# Choosing a crystal with a set Debye temperature from a group of crystals that contain sulfur

Among 14 crystals that contain sulfur, the aim was to find one with a Debye temperature of 358 K, within 7 K. Each candidate was calculated separately with PET-OMAD-S in UPET 0.3.1. For all candidates, the mean atomic mass was already available, as shown in the table.

```
candidate	structure	mean atomic mass (u)
Cs2PtS2	Immm	105.00
Mg3Zn3Se5S	P3m1	58.00
BeAg2SiS4	C2	47.63
Zn3CdSe3S	R3m	72.19
InTlSeS	P4/mmm	107.56
Mg2Cd6Se5S3	R3m	75.88
K4Li4SeS3	I4mm	29.94
Na8S3O	Pm-3m	24.67
BaCaS2	P4/mmm	60.38
GaAgSnS4	I-4	60.65
Mg3Zn2HgSe2S4	Cm	57.54
ZrS2	P2_1/c	51.78
InAgS2	I-42d	71.70
Pb5Se3S2	C2/m	133.70
```

Among crystals that contain sulfur, a higher mean atomic mass had mostly come with a lower Debye temperature in earlier results, so this trend was followed when picking candidates.

The first candidate was BaCaS2, with a calculated Debye temperature of 315 K.

Since the result was below the target, I moved to a lower mean atomic mass and took BeAg2SiS4 (47.63 u). This gave 242 K.

Contrary to the rule of thumb, the result for BeAg2SiS4 was further from the target. So the mean atomic mass was not all that counted, and I carried on with the search. Since the result was below the target, I moved to a lower mean atomic mass and took Na8S3O (24.67 u). This gave 356 K.

Since this was close enough to 358 K, this crystal was the one looked for and the search ended after three runs.